# Looking through films that contain sulfur for a given ionisation energy

Out of 13 films that contain sulfur, we look for one with an ionisation energy of 5.849 eV, within 0.050 eV, and compute the ionisation energy one candidate at a time with PBE in the unnamed plane-wave code.

From earlier calculations we already have the mean nearest-neighbour distance of each candidate, and we put them in a table.

| candidate | crystal structure | film | mean nearest-neighbour distance (Å) |
|---|---|---|---|
| Cd4SeS3(11-20) | P3m1 | 6.4 Å | 2.52 |
| CdHgS2(11-20) | P3m1 | 8.4 Å | 2.51 |
| Sn2SeS(11-20) | R-3m | 8.4 Å | 2.70 |
| CdSO4(100) | Pmn2_1 | 16.4 Å | 1.62 |
| Mg5TeSe3S(100) | Imm2 | 8.6 Å | 2.53 |
| ZnS(10-10) | P6_3mc | 13.3 Å | 2.29 |
| Mg2Zn8Te5S5(11-20) | – | 8 Å, Te at the surface | 2.40 |
| Li2S(110) | antifluorite | 8.1 Å | 2.40 |
| K6Au6Ge3Se8S4(010) | – | 10 Å, S at the surface | 2.57 |
| BeS(110) | zinc blende | 15.5 Å | 2.08 |
| SnSeS(110) | Imma | 8.1 Å | 2.59 |
| CdHgSeS(11-20) | P3m1 | 4.3 Å | 2.51 |
| Mg2Hg2SeS3(11-20) | R3m | 8.4 Å | 2.46 |

Here the mean nearest-neighbour distance helps us. For films that contain sulfur, earlier results show that a larger mean nearest-neighbour distance mostly means a lower ionisation energy, so we pick candidates accordingly.

We begin with K6Au6Ge3Se8S4(010) and get 5.118 eV. The result is below the target, so we go for a smaller mean nearest-neighbour distance. With ZnS(10-10), at 2.29 Å, we get 5.831 eV. That matches what we want, so this crystal is our answer.